We are looking for a crystal among 12 crystals of space group I-42d whose minimum direct gap is 2.8 eV, to within 0.1 eV. Each candidate is calculated with HSE06 in the unnamed plane-wave code, one after the other.

The mean atomic mass is already known for each candidate and is listed in the table below.

```
candidate  mean atomic mass (u)
InAuS2                    93.98
GeSe2                     76.86
CuBSe2                    58.07
ScCuSe2                   66.61
GaCuTe2                   97.12
AlCuTe2                   86.43
ScCuS2                    43.16
ZnSnAs2                   83.48
AlCuS2                    38.66
AgInTe2                  119.47
MgSiAs2                   50.56
AlCuSe2                   62.12
```

Earlier results for crystals of space group I-42d show that those with a higher mean atomic mass mostly have a smaller minimum direct gap. We use this to guide the choice of candidates. The search begins with AlCuTe2, with a minimum direct gap of 2.2 eV. Too low. We therefore moved to a lower mean atomic mass and took GeSe2, with 76.86 u. It yields 2.8 eV. This is within the tolerance, so this crystal is the one sought.